Controlling the volume per atom of YNiSb (half-Heusler) by pressure

The question is at which pressure the volume per atom of YNiSb (half-Heusler) reaches 20.4 Å³, within 0.1 Å³. Calculations with PET-OMat-S in UPET 0.3.1 answer it. Calculations are available only at 0, 1.5, 3 and 4.5 GPa, so the answer must be chosen from these settings.

At 0 GPa, the starting point, the result is 21.4 Å³. The value so far is too high. Since pressure lowers the volume per atom, the next run uses 3 GPa, which gives 20.7 Å³. A straight line through the two latest results gives about 4.3 GPa for the target. The nearest available setting, 4.5 GPa, yields 20.4 Å³. This agrees with the target of 20.4 Å³ within the tolerance, so the search ends after three runs.